### Which share of O replaced by N brings the maximum gap near the Fermi level of HfO2 (rutile) to a set value?

At which share of O replaced by N does the maximum gap near the Fermi level of HfO2 (rutile) reach 3.9 eV, within 0.1 eV? You answer this with PBEsol calculations in GPAW 26.7.0. Only the settings 0, 6.25, 12.5 and 25 % are available for runs.

You start at 12.5 % and obtain 2.3 eV. That is too low, and one run does not show which way to go, so the second run uses 25 %. It gives 2.0 eV. Since the result moved away from the target, you go the other way to 6.25 %. The result is 2.8 eV. The value moved toward the target but did not reach it. You continue to 0 % and get 3.9 eV. This lies within the tolerance, so the search stops.